## Screening crystals that contain tungsten by maximum zone-centre phonon frequency without LO shift

Which of 15 crystals that contain tungsten has a maximum zone-centre phonon frequency without LO shift of 209 cm⁻¹, within 20 cm⁻¹? We calculate the maximum zone-centre phonon frequency without LO shift for one candidate at a time, using PBEsol in the unnamed code. We start from what is known. The following table lists the mean atomic mass of each candidate.

| candidate | mean atomic mass (u) |
|---|---|
| Al2WMo5 (P-4m2) | 89.69 |
| TiWN (P4/nmm) | 81.90 |
| Ta2WN3 (Amm2) | 97.96 |
| TaAl10W (P312) | 52.88 |
| ZrTiW2N4 (I-4m2) | 70.35 |
| RhW (P4/mmm) | 143.38 |
| TaWSi2Ge2 (Cmmm) | 94.37 |
| AlCuW (Imma) | 91.46 |
| Al6CuW (P4/mmm) | 51.16 |
| AlWS4 (Cmmm) | 56.51 |
| WSi2 (Fddd) | 80.00 |
| WTeO6 (R-3) | 50.93 |
| AlIrWMo (Pmmm) | 124.75 |
| Ti3Al2WC2 (P3m1) | 50.68 |
| WMoSi2C4 (P3m1) | 48.00 |

A trend from earlier results guides the choice. Among crystals that contain tungsten, those whose mean atomic mass is higher mostly have a maximum zone-centre phonon frequency without LO shift that is lower.

We begin with AlCuW. Its maximum zone-centre phonon frequency without LO shift comes out as 560 cm⁻¹. Too high. To bring the value down, we move to a higher mean atomic mass. The next candidate is RhW with 143.38 u, and it gives 184 cm⁻¹. That is too low, so next we pick a crystal with a lower mean atomic mass: AlIrWMo, at 124.75 u. It gives 347 cm⁻¹. The search ends here without a match. Judging by the results so far and the rule that guided the search, the wanted crystal should have a mean atomic mass between 124.75 u and 143.38 u. None of the untried candidates falls in that range. The closest result came from RhW, at 184 cm⁻¹.